### Sheets that contain sulfur: identification of a crystal with a specified electron affinity

Which of 17 sheets that contain sulfur has an electron affinity of 6.179 eV, within 0.090 eV? The electron affinity is calculated with LDA in GPAW, one candidate at a time. Relaxation of the structures had been done with PBE+D3(BJ) in advance.

Earlier calculations give the band gap of all candidates. They are collected in the following table.

```
candidate,form,band gap (eV)
AsPS3,4 layers,1.60
TiSn2S6,2 layers,0.34
Sb2SeSI2,2 layers,1.32
ZrHfSe3S,single layer,0.42
Hf2TiSnS8,2 layers,0.25
Bi2S3,"parallel, S over a deeper S",0.59
Hf3Se2S4,2 layers,0.52
WMoS4,3 layers,0.93
SnS2,"parallel, S over S",1.33
Zr2Hf2Se3S5,2 layers,0.37
Sb2S3,3 layers,0.30
SiS2,single layer,3.11
GaInSeS,"turned 180°, Se over Ga",0.96
ZrHf2S6,4 layers,0.86
HfSn2S6,2 layers,0.74
CaBiS2F,single layer,0.65
Hf3TiS8,2 layers,0.51
```

Among sheets that contain sulfur, earlier results indicate that a larger band gap mostly goes with a smaller electron affinity. The choice of candidates was guided by this.

Starting with Sb2SeSI2, an electron affinity of 4.646 eV is obtained. Below target, hence a candidate with a smaller band gap: Hf2TiSnS8 (band gap 0.25 eV) gives 6.230 eV. This matches the target within the tolerance, and the search ends with this crystal.